Locating the strain along [001] under uniaxial stress at which ZrHfO4 (P-4m2) attains a target mean nearest-neighbour distance

At which strain along [001] under uniaxial stress does the mean nearest-neighbour distance of ZrHfO4 (P-4m2) come to 2.056 Å, within 0.001 Å? This question is addressed by PBEsol calculations performed with VASP 6.6.1. The settings considered here are limited to 0, +1.2, +2.4 and +3.6 %.

A first run is performed at 0 % and gives 2.067 Å. The starting setting lay at the end of the available range and produced a value that was too high. Only settings on one side are thus admissible, and +2.4 %, tested next, gives 2.058 Å. Although the last step approached the target, it fell short, so a run further on, at +3.6 %, is made. This yields 2.053 Å. Neither of the neighbouring settings +2.4 % and +3.6 % reproduces 2.056 Å within the tolerance, although their results lie on either side of it. The closest value, 2.058 Å, is that of +2.4 %. A linear estimate between the two places the target at about +2.9 %.